### Screening crystals that contain hafnium for a target maximum zone-centre phonon frequency without LO shift

We have 10 crystals that contain hafnium and want the one whose maximum zone-centre phonon frequency without LO shift is 964.47 cm⁻¹, give or take 10.00 cm⁻¹. Each candidate is calculated separately with optB88-vdW in SIESTA 5.4.2. Here are the mean nearest-neighbour distances of the candidates, taken from calculations done before:

```
candidate,structure,mean nearest-neighbour distance (Å)
Hf2TiO6,C222,1.8761
HfSeS,P3m1,2.6001
HfNCl,R-3m,2.3319
Ba2HfO4,I4/mmm,2.2601
HfS2,CdI2 type,2.5524
HfPbO3,P4mm,2.1709
HfIN,R-3m,2.4587
HfTiCN,P4/mmm,2.2252
HfSnO4,P-4m2,2.0715
ZrHfSeS3,P3m1,2.5860
```

Among crystals that contain hafnium, a larger mean nearest-neighbour distance has mostly gone together with a lower maximum zone-centre phonon frequency without LO shift in earlier results, and we can use that to pick candidates.

1. The first candidate is ZrHfSeS3, and its maximum zone-centre phonon frequency without LO shift comes out at 325.04 cm⁻¹.
2. Too low. A smaller mean nearest-neighbour distance should help, so Hf2TiO6 is next, with a mean nearest-neighbour distance of 1.8761 Å, and it gives 965.52 cm⁻¹.

So this crystal is the one, found after two runs.